# The lattice parameter a of Zr5CN4 (R-3m) as a function of pressure, and where it meets the target

To see at which pressure Zr5CN4 (R-3m) attains a lattice parameter a of 3.226 Å, within 0.001 Å, we run a sequence of calculations with PBEsol in VASP 6.6.1. The calculations are limited to a fixed set of settings, namely 0, 2, 4 and 6 GPa, and no values in between are available.

Starting at 0 GPa, we find 3.242 Å. The value so far is too high. Since pressure usually shortens the lattice parameters, the next setting should lie on the side this indicates, and so we take 2 GPa, which gives 3.234 Å. A straight line through the last two runs reaches the target at about 4.0 GPa. The nearest available setting is 4 GPa, and it gives 3.226 Å. The run at 4 GPa gives 3.226 Å, close enough to 3.226 Å, and the search ends after three runs.